**The minimum direct gap of MgCdS2 (P3m1) as a function of pressure**

Calculations with PBE, done in Quantum ESPRESSO 7.5, are used to find the pressure at which the minimum direct gap of MgCdS2 (P3m1) comes to 2.269 eV, within a tolerance of 0.010 eV. The structures used here come from an earlier relaxation with LDA. For reference, the available settings are 0, 2, 4 and 8 GPa, and no others.

Starting at 0 GPa, the calculation gives 2.115 eV. Since the first run already used the outermost setting and fell short, only one side of the range is left to try. With 2 GPa, the value comes out at 2.199 eV.

A straight line through the last two runs reaches the target at about 3.7 GPa. The nearest available setting is 4 GPa, which gives 2.275 eV. With this, the target of 2.269 eV is reached within the tolerance, and no further runs are needed.